## Al2Ga2GeO8 (C2/m): the strain along [001] under uniaxial stress at which a target band gap is reached

Sought is the strain along [001] under uniaxial stress at which Al2Ga2GeO8 (C2/m) has a band gap of 2.60 eV (within 0.01 eV). Calculations with PBE in SIESTA are used for this. Runs can be performed at the following settings only: -2.4, -1.2, 0, +1.2 and +2.4 %.

The search is started at 0 %, where 2.70 eV results. This lies above the target. To see which way to go, a second run is made at -1.2 %, which gives 2.75 eV. The last two runs are joined by a straight line, which meets the target at about +2.4 %. The nearest setting, +2.4 %, gives 2.60 eV. The target of 2.60 eV is reached within the tolerance. No further settings were tried.